Search of crystals that contain carbon for a wanted shear modulus

The question is which of 9 crystals that contain carbon has a shear modulus of 115.7 GPa, within 5.0 GPa. The shear modulus is calculated with PET-OMat-S in UPET 0.3.1, one candidate at a time.

The table below lists the volume per atom of each candidate, as known from earlier calculations.

| candidate | volume per atom (Å³) |
|---|---|
| Cd3Ge3B2C2 (P-6m2) | 16.0 |
| TaW2Mo2C5 (P-6m2) | 10.7 |
| GeSn3C2 (Pm) | 20.3 |
| Nb4CN2 (I-4m2) | 12.4 |
| Ti3CrC2 (P6_3/mmc) | 12.1 |
| CaZrC4 (C2/m) | 13.1 |
| Si3Pb2C5 (Cm) | 13.3 |
| ZrTa2W3C6 (Cm) | 11.1 |
| Ti2NbCN2 (I4mm) | 10.4 |

The choice is guided by a trend seen in earlier results for crystals that contain carbon: a larger volume per atom mostly goes with a lower shear modulus. The first candidate is TaW2Mo2C5, and its shear modulus comes out as 222.8 GPa. With the last result too high, Cd3Ge3B2C2 follows (volume per atom 16.0 Å³, which is larger), and it gives 21.2 GPa. Drawing a straight line through the last two points, the target sits near a volume per atom of 13.5 Å³. The closest remaining candidate is Si3Pb2C5 at 13.3 Å³, which gives 113.9 GPa. It falls within the tolerance, so the crystal has been found.